**A target lattice parameter a among crystals of space group P4mm that contain fluorine**

The aim is a lattice parameter a of 4.0437 Å (within 0.0100 Å) among 8 crystals of space group P4mm that contain fluorine. r2SCAN calculations in the unnamed plane-wave code treat one candidate at a time.

The table below lists the known mean atomic mass of every candidate.

| candidate | mean atomic mass (u) |
|---|---|
| Sr2Au2SeSF2 | 89.8 |
| Sr2Cu2SeSF2 | 56.4 |
| BaSrCu2S2F2 | 56.8 |
| La2BiClF2 | 93.4 |
| Sr2Li2SeSF2 | 42.3 |
| Ba2IBrF2 | 86.6 |
| La2AsClF2 | 71.0 |
| La2SbClF2 | 78.8 |

Among crystals of space group P4mm that contain fluorine, a higher mean atomic mass has mostly gone with a larger lattice parameter a in earlier results. The choice of candidates follows this trend.

The first candidate, Sr2Au2SeSF2, gives a lattice parameter a of 4.1015 Å. Since the value is too high, Ba2IBrF2 is tried next, having a lower mean atomic mass of 86.6 u. It yields 4.5715 Å. For Ba2IBrF2, the value departs from the target despite the guidance from mean atomic mass. Other factors evidently matter, and the search goes on. A lower mean atomic mass is needed, and Sr2Li2SeSF2 (42.3 u) is calculated next, returning 4.0429 Å. The result matches the target of 4.0437 Å, so this crystal is the one sought.